Selecting among crystals that contain aluminium a crystal with a prescribed mean nearest-neighbour distance

Among 10 crystals that contain aluminium, one is sought whose mean nearest-neighbour distance equals 2.465 Å within 0.020 Å. The candidates are calculated one after the other with PBE in VASP. The mean atomic mass is known for every candidate and is given in the following table.

| candidate | structure | mean atomic mass (u) |
|---|---|---|
| AlNiCu | I4mm | 49.74 |
| AlGa2In3As4P2 | C222 | 72.71 |
| AlGaSe3 | C2/m | 66.72 |
| HfTa3Al2C2 | P3m1 | 99.92 |
| Al3InCd2O8 | R-3m | 39.18 |
| AlGa4InAs6 | P3m1 | 72.52 |
| Al6PN5 | Cm | 21.91 |
| Cr4AlGaC2 | P-6m2 | 41.09 |
| GdYAl2O6 | R32 | 39.61 |
| Al5SbAsP3 | P1 | 42.45 |

Among crystals that contain aluminium, a higher mean atomic mass has in earlier results mostly gone with a larger mean nearest-neighbour distance, and the search is guided accordingly.

1. The search begins with Al3InCd2O8. Its mean nearest-neighbour distance is calculated to be 2.004 Å.
2. The result lies below the target. The next choice is therefore AlGa4InAs6, whose mean atomic mass of 72.52 u is higher. Its result is 2.507 Å.
3. The result lies above the target. The next choice is therefore AlGaSe3, whose mean atomic mass of 66.72 u is lower. Its result is 2.467 Å.

At 2.467 Å, the result for AlGaSe3 meets the target of 2.465 Å, and the search is complete after three runs.